Among 14 films that contain antimony, the aim was to find one with a surface energy of 0.37 J/m², within 0.02 J/m². Each candidate was calculated separately with PBE in VASP.

For each candidate, the mean nearest-neighbour distance was known from earlier calculations. The values were as follows.

| candidate | crystal structure | film | mean nearest-neighbour distance (Å) |
|---|---|---|---|
| Ru2Sb2TeS(001) | P2_1 | 18.0 Å | 2.4809 |
| GaAlSb2(010) | Pmc2_1 | 22.7 Å | 2.6791 |
| AlGa4SbAs4(100) | Imm2 | 4.1 Å | 2.4515 |
| CdAuSb(110) | half-Heusler | 4.7 Å | 2.7709 |
| CdSb4(001) | P2_1/c | 13.6 Å | 2.8511 |
| Al4GaSb5(11-20) | R3m | 4.4 Å | 2.6438 |
| Al3Ga2SbAs4(11-20) | R3m | 8.2 Å | 2.4869 |
| GaIn2Sb2P(010) | Imm2 | 13.3 Å | 2.6127 |
| GaIn3Sb4(010) | Cm | 11.6 Å | 2.7764 |
| NiSb(10-10) | NiAs type | 6.9 Å | 2.5405 |
| Al3In2Sb4As(11-20) | R3m | 4.4 Å | 2.6304 |
| Ni2SbTe2(11-20) | P6_3/mmc | 3.9 Å | 2.4674 |
| BaSb2(010) | C2/m | 7.7 Å | 3.1323 |
| BiSb3Te3Se3(010) | Cm | 8.3 Å | 2.7062 |

For films that contain antimony, earlier results had shown that a larger mean nearest-neighbour distance mostly went with a lower surface energy. The next candidate was chosen with this in mind.

For the first candidate, Al3Ga2SbAs4(11-20), the surface energy was 0.56 J/m². Since the result was above the target, I moved to a larger mean nearest-neighbour distance and took GaIn2Sb2P(010) (2.6127 Å). This gave 0.38 J/m². The result was within the tolerance, so this crystal was the one looked for.